A search was made for the thickness of a film with (001) faces at which the minimum direct gap of ThGeO4 (I4_1/a) equals 4.401 eV to within 0.005 eV, using r2SCAN as implemented in VASP. Only the settings 5.7, 8.6, 11.5 and 14.3 Å can be examined, as the runs are restricted to these values.

The value obtained at 11.5 Å, the starting point, is 4.498 eV. This is too high, and a single run does not show in which direction to move, so a second calculation is made at 14.3 Å. It gives 4.503 eV. The last step went in the wrong direction, so the next calculation is made on the other side, at 8.6 Å. It gives 4.495 eV. Continuing in the same direction, the calculation at 5.7 Å gives 4.401 eV. This is close enough to the target of 4.401 eV, and the search ended after four runs.